### Tuning the linear thermal expansion coefficient at 300 K of SrS (rock salt) by pressure

I want to know at what pressure the linear thermal expansion coefficient at 300 K of SrS (rock salt) comes to 9.98 ×10⁻⁶/K, within 0.10 ×10⁻⁶/K, and I determine this from PBEsol calculations run in VASP. For this check, calculations are possible at 0, 1, 2, 3 and 4 GPa only, and I cannot add intermediate settings.

Starting point: 0 GPa, with a result of 13.33 ×10⁻⁶/K. The first run was at the end of the setting range, and its value was too high. With only one direction left, I moved to 1 GPa, which gave 12.17 ×10⁻⁶/K. From the last two runs, a linear estimate points to about 2.9 GPa, so I chose 3 GPa as the nearest available setting. It gives 10.39 ×10⁻⁶/K. The direction was right, but the step was too short. The next run is at 4 GPa, with 9.68 ×10⁻⁶/K. Conclusion: no available setting gives 9.98 ×10⁻⁶/K within tolerance. The results for 3 GPa and 4 GPa, which sit next to each other, fall on either side of it. 4 GPa comes closest with 9.68 ×10⁻⁶/K. Interpolating linearly between the two, I expect the target at about 3.6 GPa.